At what pressure does GeO2 (rutile) arrive at a minimum direct gap of 2.2 eV, give or take 0.1 eV? The search below answers this with PBEsol calculations in Quantum ESPRESSO 7.5. Runs are available at 0, 3, 6, 9 and 12 GPa and at no other settings.

A first calculation at 9 GPa yields 2.0 eV. Too low, then. With just one result there is no telling which way to turn, so the search tries 6 GPa next and obtains 1.9 eV. A linear estimate from the last two runs points to roughly 15.0 GPa, so the next run uses the nearest available setting, 12 GPa, and yields 2.2 eV. With that, the target of 2.2 eV is met within the tolerance, and three runs turned out to be enough.